### Matching a prescribed formation energy within a set of crystals of space group P-6m2

The question here is which of 9 crystals of space group P-6m2 has a formation energy of -1.624 eV/atom, within 0.060 eV/atom. The formation energy is calculated for one candidate at a time with r2SCAN in VASP 6.6.1.

The table below lists the mean nearest-neighbour distance of each candidate, taken from earlier calculations.

```
candidate  mean nearest-neighbour distance (Å)
Ca4As2Se                                 2.804
Ti2MoSiC2                                2.207
Zr3W2N5                                  2.214
K3Au3Bi2                                 3.038
MgIn2GeO6                                1.955
Al3Cu12Sn                                2.560
InAu2Sn                                  2.833
Sc3GaN4                                  2.111
TaSbS2                                   2.544
```

Among crystals of space group P-6m2, a larger mean nearest-neighbour distance has mostly gone with a higher formation energy in earlier results, and the choice of candidates follows this. Starting with TaSbS2, the calculation gives -0.837 eV/atom. The result is too high, so the next candidate should have a smaller mean nearest-neighbour distance: Sc3GaN4, at 2.111 Å, which gives -1.619 eV/atom. Here the tolerance is met, and this crystal is the one that was looked for.